Which of 10 films with (10-10) faces has an ionisation energy of 4.063 eV, within 0.100 eV? Candidates were calculated one at a time with LDA in CP2K. The crystal structures had been relaxed with PBE beforehand.

Earlier calculations had already given the band gap of every candidate. These values are listed below.

| candidate | crystal structure | film | band gap (eV) |
|---|---|---|---|
| Sc2AlN3(10-10) | P-3m1 | 13.4 Å | 0.79 |
| GaN(10-10) | wurtzite | 11.2 Å | 1.43 |
| SiC(10-10) | P6_3mc | 8.0 Å, H-capped | 2.79 |
| Al3In3Sb2AsP3(10-10) | P31m | 18.9 Å | 0.35 |
| Na3Sb(10-10) | P6_3/mmc | 4.6 Å | 0.41 |
| Si(10-10) | P6_3/mmc | 13.3 Å, H-capped | 0.70 |
| Al5InN6(10-10) | P31m | 14.4 Å | 2.47 |
| TiSiC2(10-10) | P6_3mc | 13.8 Å | 0.30 |
| MgTe(10-10) | wurtzite | 12.0 Å | 2.23 |
| Mg6Te2SeS3(10-10) | P31m | 19.2 Å | 2.04 |

Earlier results for films with (10-10) faces showed that those with a larger band gap mostly had a higher ionisation energy. This guided the choice of candidates. First, MgTe(10-10) was calculated: 6.147 eV. This was too high, so a crystal with a smaller band gap came next: Al3In3Sb2AsP3(10-10), whose band gap was 0.35 eV. It gave 4.599 eV. Since the value exceeded the target, TiSiC2(10-10), with its smaller band gap of 0.30 eV, was taken next, giving 3.556 eV. Search stopped after three runs. The results and the guiding rule placed the band gap of the wanted crystal between 0.30 eV and 0.35 eV. No candidate left untried had a band gap in that interval. Closest result: TiSiC2(10-10), with 3.556 eV.